Biaxial strain in the (001) plane required for a given maximum zone-centre phonon frequency without LO shift of AlGa2As2N (I-4m2)

Calculations with PBEsol, carried out in VASP 6.6.1, are used to find the biaxial strain in the (001) plane that brings the maximum zone-centre phonon frequency without LO shift of AlGa2As2N (I-4m2) to 465 cm⁻¹, within 2 cm⁻¹. Of all possible settings, only -1, 0, +1 and +2 % are covered by calculations.

At 0 %, the starting point, the result is 456 cm⁻¹. Since one run cannot show the direction, a second is made at +1 % after this low value. It returns 446 cm⁻¹. A straight line through the last two runs reaches the target at about -0.9 %. The nearest available setting is -1 %, which gives 466 cm⁻¹. Here the result is close enough to 465 cm⁻¹ to fall within the tolerance, which ends the search.

The runs described above are listed below in the order in which they were made.

```
strain (%)  max. phonon at Γ, no LO shift (cm⁻¹)
0                                            456
1                                            446
-1                                           466
```